So for Li2Se (antifluorite), we're looking for the pressure where the minimum direct gap comes out at 4.923 eV, within 0.030 eV. The runs are r2SCAN+D4, done in VASP. We can't pick any setting we like. We can run at 0, 1.5, 3 and 6 GPa, and only there.

We start at 0 GPa. That gives 4.243 eV. The first run used the extreme setting. Its value came out too low. That leaves one direction. We try 3 GPa and get 4.598 eV. The straight line through the last two results reaches the target near 5.7 GPa. So next is 6 GPa, the closest we have. That gives 4.913 eV. That is inside the tolerance. We end the search after three runs.